Aim: among 8 crystals of three elements, find one with a minimum direct gap of 5.3 eV, within 0.2 eV. Candidates are calculated one by one with PBE0@PBE in GPAW 26.7.0. The crystal structures were relaxed beforehand with r2SCAN. The mean atomic mass is already known for each candidate:

| candidate | structure | mean atomic mass (u) |
|---|---|---|
| Ga3As2P | Cc | 65.00 |
| Zr3HfO8 | P1 | 48.35 |
| HfSnO4 | P2_1/c | 60.20 |
| BaCd2P2 | P-3m1 | 84.82 |
| HfGeO3 | cubic perovskite | 59.82 |
| SiGeO4 | I-4 | 27.45 |
| Mg4PBr5 | P-62m | 52.77 |
| Ge2N2O | Cmc2_1 | 37.85 |

The choice of candidate relies on earlier results for crystals of three elements, in which a higher mean atomic mass mostly came with a smaller minimum direct gap.

First run on SiGeO4: 7.6 eV.

Since the value is above the target, Mg4PBr5 follows, with its higher mean atomic mass of 52.77 u. It gives 3.8 eV.

The last two results, joined by a straight line, place the target near a mean atomic mass of 42.78 u. Of the remaining candidates, Ge2N2O (37.85 u) is closest. Result 5.2 eV.

The target was 5.3 eV, and this crystal meets it. Search stopped after three runs.